At which biaxial strain in the (0001) plane does the lattice thermal conductivity at 300 K of LiCoO2 (R-3m) reach 21 W/(m K), give or take 1 W/(m K)? Calculations with PET-OMAD-S in UPET can answer that. Runs are possible at -1.5, -0.75, 0, +0.75 and +1.5 %, and at no other settings.

At −1.5 %, the first calculation comes out at 34 W/(m K).

The opening run sat at one end of the range of settings, and its value was too high. With only one direction left to explore, we move to −0.75 %, which produces 31 W/(m K).

A linear estimate from the last two runs points to about +1.75 %. The nearest setting we can use is +1.5 %, and it gives 21 W/(m K).

This meets the target of 21 W/(m K) within the tolerance, so no further runs are needed. In all, the search took three runs.